Which strain along a shortest lattice vector under uniaxial stress gives GeSnTeSe (single layer) a band gap of 0.319 eV, to within 0.020 eV? This is determined by calculations with LDA in CP2K. Runs are possible at -0.8, 0, +0.8 and +1.6 % only.

A first calculation at 0 % yields 0.257 eV. This is below the target. One run does not show which way to go, so a second run is made at +0.8 %. It gives 0.376 eV. Result: no setting within tolerance. Best available is +0.8 % at 0.376 eV. The target of 0.319 eV falls between 0 % and +0.8 %, and a linear fit between them gives about +0.42 %.